The search covers 15 crystals of four elements, with a maximum zone-centre phonon frequency without LO shift of 790.47 cm⁻¹, within 30.00 cm⁻¹, as the aim. One candidate at a time is calculated with SevenNet-0 in SevenNet 0.13.0.

Already known for each candidate is the mean atomic mass, listed as follows.

```
candidate,structure,mean atomic mass (u)
Li2Ga2TeO3,C2,41
Ba6SnPbO2,Fm-3m,118
HfSiGe2O8,P3,40
MnNi5CuPt,Pmmm,76
NbInSn2O6,P4/mmm,54
Hf2Ti3TaN6,Cm,64
Ca3LaTa3O12,R3m,52
Ba3SrBi2O9,P-3m1,71
NbW2CN2,P3m1,83
NaSn2HO5,Cm,38
Al3In3Sb4As2,Cm,89
ZrHfTi2N4,P4mm,53
HfTiCN,I-4m2,63
Ba2SiN2Cl2,C2/m,57
Zn2GeSnAs4,I-4,78
```

Since earlier results for crystals of four elements mostly pair a higher mean atomic mass with a lower maximum zone-centre phonon frequency without LO shift, the search is steered accordingly. The first candidate is Ba2SiN2Cl2, with a maximum zone-centre phonon frequency without LO shift of 1037.61 cm⁻¹. Since the result is too high, Hf2Ti3TaN6 is taken next, with its higher mean atomic mass of 64 u. It gives 567.15 cm⁻¹. A straight line through the two latest results suggests a mean atomic mass near 61 u. The remaining crystal closest to it is HfTiCN (63 u), with a result of 651.44 cm⁻¹. The results so far, together with the rule that guided the search, place the mean atomic mass of the wanted crystal between 57 u and 63 u, yet no untried candidate falls in that interval. The closest result, 651.44 cm⁻¹, belongs to HfTiCN, and the search ends here after three runs.